Which of 11 crystals that contain yttrium has a mean nearest-neighbour distance of 2.208 Å, within 0.040 Å? Calculations with TPSS in VASP 6.6.1, one candidate at a time, can find out.

The mean atomic mass of every candidate is already known and is listed below.

\begin{tabular}{lrr}
\hline
candidate & structure & mean atomic mass (u) \\
\hline
YInN2 & R3m & 57.9 \\
YIr & CsCl type & 140.6 \\
KYS2 & R-3m & 48.0 \\
YScInN3 & P3m1 & 48.5 \\
YScN2 & R-3m & 40.5 \\
Y6O & P-31m & 78.5 \\
LuYB4C4 & P4/m & 35.5 \\
YScTa2O8 & P2 & 52.0 \\
Y4HfTi2SnO14 & C2/m & 44.2 \\
YSb & rock salt & 105.3 \\
YScTaNbO8 & P2 & 44.6 \\
\hline
\end{tabular}

For crystals that contain yttrium, earlier calculations suggest that the mean nearest-neighbour distance is mostly larger when the mean atomic mass is higher. The choice of candidates follows that trend.

1. The first candidate is YScTaNbO8, and its mean nearest-neighbour distance comes out as 1.981 Å.
2. Below the target, then. Next in line is YInN2, chosen for its higher mean atomic mass of 57.9 u, and it gives 2.211 Å.

That matches the target of 2.208 Å, so this crystal is the one sought.